# Searching crystals that contain calcium for a target formation energy

The task: find one of 16 crystals that contain calcium whose formation energy is −2.059 eV/atom, within 0.100 eV/atom. We calculate candidates one by one with PBEsol in GPAW 26.7.0. For each candidate, earlier calculations provide the volume per atom. We list these values below.

```
candidate            structure  volume per atom (Å³)
CaHf2SnO6               P4/mmm                 13.75
CaTl                 CsCl type                 27.82
CaMoO3        cubic perovskite                 11.95
Ca2Sn2Te3Se3                Cm                 29.49
CaScGa8                   C2/m                 19.13
CaGa5                    P-6m2                 20.58
Ca2Y2As2C                P-6m2                 25.14
CaCoAgAs2                I-4m2                 18.19
Ca6As2Br3Cl3              Pmmm                 27.59
CaF2                      Pnma                 12.21
CaAgTeF                 P4/nmm                 20.07
Ca2NF                    P-3m1                 15.34
CaZn2N2                   P2/m                 13.22
CaTl2Si2                  P4mm                 28.43
CaMgF4                  P4/mmm                 11.67
CaFe2P2                 I4/mmm                 13.95
```

We draw on earlier results for crystals that contain calcium. In these, a larger volume per atom mostly means a higher formation energy. That steers the choice.

CaHf2SnO6 goes first. It gives −2.832 eV/atom. The result lies below the target. The next candidate needs a larger volume per atom. We take CaCoAgAs2 (18.19 Å³) and get −0.337 eV/atom. A straight line through the last two results puts the target at a volume per atom of about 15.13 Å³. Ca2NF comes nearest among those left, with 15.34 Å³. It gives −1.989 eV/atom. This crystal meets the target. No further calculation is needed.